## Which of the crystals of three elements has the wanted net spin moment per atom?

The task is to find, among 10 crystals of three elements, a crystal whose net spin moment per atom is 2.2 μB, to within 0.1 μB. Each candidate is calculated in turn with r2SCAN+rVV10 in VASP 6.6.1. The crystal structures were relaxed beforehand with r2SCAN, a different method from the one used for these values. For each candidate, the density of states near the Fermi level is known from earlier calculations:

| candidate | structure | DOS within 0.2 eV of the Fermi level (states/eV per atom) |
|---|---|---|
| FePdTe2 | P-3m1 | 0.61 |
| FeCo3Ni | R3m | 0.79 |
| Fe3CoB4 | Pm | 0.58 |
| FeCo2Pd | I4/mmm | 0.73 |
| CuSnO3 | R-3 | 0.60 |
| MnFePt6 | P4/mmm | 0.63 |
| TaVO4 | Cmmm | 0.33 |
| Ga2NiO4 | I4/mmm | 0.13 |
| Mn5FeSi2 | Amm2 | 0.66 |
| InFe6Si | R-3m | 0.57 |

Among crystals of three elements, earlier results show a general pattern: where the density of states near the Fermi level is higher, the net spin moment per atom is mostly larger as well. This helps guide the search.

First we calculate InFe6Si and obtain 1.9 μB. That is too low, so the next candidate should have a higher density of states near the Fermi level: Mn5FeSi2, at 0.66 states/eV per atom. It gives 2.2 μB. That is close enough to 2.2 μB, and the search ends with this crystal.